At what pressure does the band gap of BaS (rock salt) come to 1.719 eV, within 0.020 eV? To find out, calculations were run with PBEsol+D3(BJ) in GPAW. Calculations are available only at the settings 0, 1.5, 3 and 6 GPa.

The initial run is made at 0 GPa and gives 1.905 eV. First run: extreme setting, value too high. Only the settings on one side remain, so 1.5 GPa comes next. Result: 1.846 eV. A straight line through the last two runs reaches the target at about 4.7 GPa. The nearest available setting is 6 GPa, which gives 1.680 eV. The target is bracketed by the runs at 1.5 GPa and 6 GPa. A calculation at 3 GPa, in between, gives 1.789 eV. Between the neighbouring settings 3 GPa and 6 GPa, the result passes the target of 1.719 eV, but neither setting gives a value within the tolerance. The closest result, 1.680 eV, belongs to 6 GPa. A linear estimate between the two puts the target at about 4.9 GPa.